Using HSE06@PBE in GPAW 26.7.0, we look for the biaxial strain in the (001) plane that brings the minimum direct gap of B4SbAs3 (Cm) to 1.980 eV, with a tolerance of 0.004 eV. For the geometry, we relied on structures that had already been relaxed with PBEsol. The available settings are limited to -3, -2, -1 and 0 %.

The first calculation is done at 0 %. It comes out at 1.922 eV. The first run already used a setting at one end of the range, and its result came out too low. That leaves only the settings on one side, so the next run uses -2 %, which gives 1.981 eV. The result is close enough to the target, so we are done after two runs. Between the runs, the value would pass exactly 1.980 eV at about -1.97 %, judging by interpolation.